We seek, among 12 crystals of space group I4/m, a crystal with a minimum direct gap of 1.99 eV to within 0.08 eV. Each candidate is calculated in turn with PBEsol, using VASP 6.6.1. Previous calculations have already established the formation energy of the candidates, and these values are listed here.

| candidate | formation energy (eV/atom) |
|---|---|
| Ba5TeSe4 | -2.00 |
| Lu2YAlO6 | -3.20 |
| Ca2NbBiO6 | -2.48 |
| SnPbO3 | -1.43 |
| Sr2ZrPbO6 | -2.61 |
| Sr2ZrTiO6 | -3.34 |
| Mg2HfTiO6 | -2.90 |
| La2ScAlO6 | -3.52 |
| Ca2ZrHfO6 | -3.41 |
| Zr4HfO10 | -3.54 |
| Ba2WPbO6 | -2.43 |
| Sc4GaN5 | -1.66 |

Earlier results for crystals of space group I4/m show that those with a higher formation energy mostly have a smaller minimum direct gap. This guides the choice among the candidates. The search starts with Zr4HfO10, and the result is 3.64 eV. As the last result is too high, we move to Ba5TeSe4, whose formation energy is higher at -2.00 eV/atom, and obtain 1.82 eV. To raise the result, a crystal with a lower formation energy is chosen, namely Ba2WPbO6 at -2.43 eV/atom, and it yields 1.95 eV. With this value inside the tolerance, the crystal in question has been found.